Which of 9 nitrogen-doped crystals that contain oxygen has a substitution energy of 5.61 eV, to within 0.10 eV? We calculate the substitution energy for one candidate at a time, using PBEsol in VASP.

Earlier calculations provide the following values of the change in volume per atom for the candidates.

| candidate | crystal structure | defect | change in volume (%) |
|---|---|---|---|
| PtIrO4 | Cmmm | N-doped, cell of 24 atoms | -0.2 |
| ScZnGaO4 | R3m | N-doped, cell of 28 atoms | 0.5 |
| NbSi2BiO8 | I-4m2 | N-doped, cell of 36 atoms | -0.6 |
| SrPd3O4 | Pm-3n | N-doped, cell of 32 atoms | 0.0 |
| Zn2Al3GaO8 | R-3m | N-doped, cell of 28 atoms | 0.5 |
| SrLaAlO4 | I4mm | N-doped, cell of 35 atoms | 0.6 |
| LiO | P-62m | N-doped, cell of 36 atoms | 0.6 |
| AlAgO2 | P6_3/mmc | N-doped, cell of 32 atoms | 0.1 |
| In2PO5 | P-1 | N-doped, cell of 32 atoms | 0.1 |

For nitrogen-doped crystals that contain oxygen, earlier results suggest that the substitution energy is mostly higher where the change in volume per atom is larger. This is our guide in choosing the next candidate. The first candidate is N-doped Zn2Al3GaO8. Its substitution energy comes out as 5.28 eV. That falls short of the target, so we choose a candidate with a larger change in volume per atom, namely N-doped SrLaAlO4 at 0.6 %. The calculation gives 5.62 eV. This is within the tolerance, so this crystal is the one we were looking for.